**Searching crystals that contain aluminium for a target minimum optical phonon frequency**

This record asks which of 8 crystals that contain aluminium has a minimum optical phonon frequency of 51.25 cm⁻¹, to within 2.00 cm⁻¹. The minimum optical phonon frequency is calculated for one candidate at a time with PET-OMAD-S in UPET. Earlier calculations give the following values of bulk modulus for the candidates:

```
candidate,structure,bulk modulus (GPa)
Al8SbAs6P,Pmm2,66.6
KNaAl2Te4,I422,21.6
Al5SbAs4,R3m,62.0
Al4AsP3,P-43m,78.5
Al3CuAg,Cm,99.3
Al7InAs3P5,Cm,74.4
AlIn2P3,Imm2,70.4
Al6As5P,P3m1,69.8
```

For crystals that contain aluminium, earlier results link a higher bulk modulus to a higher minimum optical phonon frequency in most cases, so candidates were chosen with this in mind. The search begins with Al4AsP3, whose minimum optical phonon frequency comes out at 107.33 cm⁻¹. Too high. Moving to a lower bulk modulus, the search takes KNaAl2Te4, at 21.6 GPa, which returns 50.89 cm⁻¹. The result lies within the tolerance, which makes this the crystal being looked for.